The task is to identify which of 11 crystals of two elements reaches a longitudinal speed of sound of 5.84 km/s within 0.10 km/s. Calculations with r2SCAN in VASP treat one candidate at a time. The following table reports the mean nearest-neighbour distance of each candidate from earlier calculations.

| candidate | structure | mean nearest-neighbour distance (Å) |
|---|---|---|
| NdSe | rock salt | 3.0082 |
| NiCu3 | Cu3Au type | 2.5084 |
| NiPt | P4/mmm | 2.5754 |
| TiN | zinc blende | 1.9849 |
| GaSb | wurtzite | 2.6518 |
| BeSe | zinc blende | 2.2374 |
| Sr3As2 | R-3c | 3.0822 |
| K2Se | antifluorite | 3.3277 |
| SiGe3 | P-4m2 | 2.4221 |
| TlI | CsCl type | 3.6755 |
| PaN | NiAs type | 2.4874 |

Within crystals of two elements, earlier results link a larger mean nearest-neighbour distance to a smaller value of longitudinal speed of sound in most cases. The candidates are chosen accordingly.

Starting with TiN, the longitudinal speed of sound is found to be 8.88 km/s. The result lies above the target. The search therefore moves to NdSe, whose mean nearest-neighbour distance is larger at 3.0082 Å, and obtains 4.50 km/s. A straight line through the previous two results reaches the target at a mean nearest-neighbour distance of about 2.6951 Å. Calculating GaSb, the closest remaining candidate at 2.6518 Å, gives 4.22 km/s. The calculation for GaSb did not bring the result closer to the target, which shows that factors other than the mean nearest-neighbour distance play a part. The search goes on. To raise the value, the next candidate is BeSe, with a smaller mean nearest-neighbour distance of 2.2374 Å. Its result is 6.06 km/s. From a linear estimate, the target corresponds to a mean nearest-neighbour distance of about 2.2869 Å. The search continues with SiGe3, whose mean nearest-neighbour distance of 2.4221 Å is nearest, and obtains 5.78 km/s. This is the crystal that was looked for, and the search ends.